The task is to find the biaxial strain in the (100) plane that brings the band gap of AlGaIn2As4 (Pm) to 0.483 eV, within 0.010 eV. Each run uses HSE06 in VASP 6.6.1. The crystal structures come from an earlier relaxation with a different method, PBE. Only the settings -3, -1.5, 0, +1.5 and +3 % are available for this search.

A first run at −3 % returns 0.714 eV. The first result, from a setting at the end of the range, lies above the target. The remaining settings all lie on one side, and the search picks −1.5 % from them. This run returns 0.713 eV. The direction is right, the step too small. The next run, at 0 %, gives 0.661 eV. The last step moved the right way but not far enough, so the next run goes further, to +1.5 %. It gives 0.579 eV. By a linear estimate from the last two runs, the target lies at about +3.3 %. At the nearest setting, +3 %, the result is 0.487 eV. This lies within the tolerance, so the search stops here.

The following table gives all runs in the order in which they were made.

```
strain (%)  band gap (eV)
−3                  0.714
−1.5                0.713
0                   0.661
1.5                 0.579
3                   0.487
```